The aim was to find the biaxial strain in the (0001) plane at which the mean nearest-neighbour distance of LaYCl6 (P-6) reached 2.846 Å, within 0.001 Å. Each run was an r2SCAN calculation in VASP. Runs were possible only at 0, +1, +2 and +3 %.

At 0 %, the first result was 2.870 Å.

Starting from an extreme setting gave a value that was too high. With every remaining setting on one side, +2 % was tried next, and the result was 2.855 Å.

From the last two runs, a linear estimate placed the target near +3.2 %. The closest setting that could be used was +3 %, where the value was 2.846 Å.

The result matched the target of 2.846 Å within the tolerance, and no further runs were made.